Screening crystals that contain lanthanum by volume per atom

Out of 13 crystals that contain lanthanum, we want one whose volume per atom comes to 25.21 Å³, with a tolerance of 0.50 Å³. The volume per atom is computed with SevenNet-0 in SevenNet 0.13.0, one candidate after another. Before starting, here is the mean atomic mass of every candidate, taken as known.

```
candidate          structure  mean atomic mass (u)
La2MnCoSi2             P-4m2                 74.64
LiLaTi2O6               Amm2                 33.76
LaSc2TiO6              P-3m1                 37.27
La2TeS2               I4/mmm                 93.91
Li3LaSbP                P3m1                 52.08
LaCuO3      cubic perovskite                 50.09
LaNiHgSi                Cmmm                106.57
LaTa2AlO8                 C2                 54.65
LaHS                  P4/nmm                 57.33
LaMgGa                 P-62m                 77.65
CaLa2S4                I-42d                 63.73
KLaTiNbO6              F-43m                 41.48
LaMgScO4                I4mm                 38.88
```

The choice is guided by what earlier results show for crystals that contain lanthanum: where the mean atomic mass is higher, the volume per atom is mostly larger as well. First we calculate LaHS and get 18.35 Å³. To bring the result up, we choose LaMgGa, whose mean atomic mass of 77.65 u is higher. Its result is 25.56 Å³. This is the one we were looking for, found after two runs.